This section seeks, among 8 films with (100) faces that contain sulfur, one whose work function is 3.613 eV within 0.060 eV. Each candidate is calculated in turn with PBE in Quantum ESPRESSO. Values of the mean nearest-neighbour distance, known from earlier calculations, are collected below for all candidates.

```
candidate	crystal structure	film	mean nearest-neighbour distance (Å)
BaS2(100)	Cmmm	6.5 Å	2.646
RuCS(100)	Pmn2_1	5.7 Å	1.849
V2SO3(100)	–	9 Å, S at the surface	1.918
Pb6SeS5(100)	C2/m	6.4 Å	2.689
CoMo2S4(100)	C2/m	5.6 Å	2.214
Ti3Nb3S2O10(100)	–	10 Å, S at the surface	2.021
CoSbS(100)	Pmn2_1	9.1 Å	2.266
Ir3Te4S2(100)	–	10 Å, S at the surface	2.521
```

For films with (100) faces that contain sulfur, earlier results indicate that a larger mean nearest-neighbour distance usually comes with a smaller work function. The search uses this as a guide. A first calculation for RuCS(100) yields 4.614 eV. Since the value is too high, a crystal with a larger mean nearest-neighbour distance is chosen next. This is CoSbS(100), with 2.266 Å, and it gives 4.789 eV. With CoSbS(100), the result departs from the target rather than approaching it, so mean nearest-neighbour distance does not account for everything. The search proceeds. With the value too high, BaS2(100) follows, having a larger mean nearest-neighbour distance of 2.646 Å. It gives 3.576 eV. BaS2(100) meets the target with 3.576 eV, after three runs.